Question: at which biaxial strain in the (0001) plane does the density of states near the Fermi level of Nd (hcp) reach 5.658 states/eV per atom, within 0.003 states/eV per atom? Calculations with PBEsol in VASP answer it. Runs are possible only at the following settings: -3, -2, -1 and 0 %.

The first run, at 0 %, gives 5.760 states/eV per atom.

The value from the first run, taken at an end of the range, is too high. This leaves the settings on one side only, and -1 % comes next, giving 5.697 states/eV per atom.

Drawing a straight line through the last two results puts the target near -1.6 %. The run at -2 %, the nearest setting, gives 5.659 states/eV per atom.

The result is close enough to 5.658 states/eV per atom, and the search is complete after three runs.